### The biaxial strain in the (0001) plane at which NaSrP (P-62m) reaches a target band gap

We search for the biaxial strain in the (0001) plane that sets the band gap of NaSrP (P-62m) to 1.111 eV within 0.010 eV. Each run uses LDA in Elk 10.4.9. All structures had been relaxed with PBE before these calculations. Calculations are available only at -1, -0.5, 0, +0.5 and +1 %.

The first run, at 0 %, gives 1.068 eV. The first value is too low. To learn which way to move, we run at +0.5 %. This gives 1.015 eV. A straight line through the last two runs reaches the target near −0.41 %. The nearest available setting is −0.5 %. It gives 1.113 eV. This is within the tolerance, so no further run is needed.